Goal: find, among 13 films with (001) faces, a crystal whose net spin moment per atom is 1.6 μB within 0.1 μB. Calculations use PBEsol in the unnamed plane-wave code, one candidate at a time.

Earlier calculations already give the mean nearest-neighbour distance of every candidate, listed below.

| candidate | crystal structure | film | mean nearest-neighbour distance (Å) |
|---|---|---|---|
| MnFeNi2(001) | – | 9 Å, Mn at the surface | 2.439 |
| CoNiRu(001) | P2_1/m | 12.3 Å | 2.472 |
| SrCaVO4(001) | – | 13 Å, Ca at the surface | 2.071 |
| Co(001) | fcc | 19.1 Å | 2.431 |
| V8Ni5Pd5(001) | – | 7 Å, Ni at the surface | 2.456 |
| GdNbO4(001) | I4_1/a | 5.5 Å | 1.920 |
| Mg4VO5(001) | I4/m | 4.2 Å | 2.097 |
| Ba2CuP2O8(001) | C2/m | 6.6 Å | 1.734 |
| Co3Ni2Pt(001) | I4_1/amd | 10.5 Å | 2.458 |
| NiWO4(001) | P2/c | 4.9 Å | 1.799 |
| CuWO4(001) | P2/c | 10.0 Å | 1.834 |
| AlCo2Cu(001) | C2/c | 8.3 Å | 2.408 |
| CoRh(001) | C2/m | 15.8 Å | 2.509 |

Within films with (001) faces, earlier results mostly pair a larger mean nearest-neighbour distance with a larger net spin moment per atom. The selection follows this.

MnFeNi2(001) is calculated first and gives 1.8 μB.

With the value too high, Co(001) comes next for its smaller mean nearest-neighbour distance of 2.431 Å, and it gives 1.6 μB.

Found it. This crystal meets the tolerance after two runs.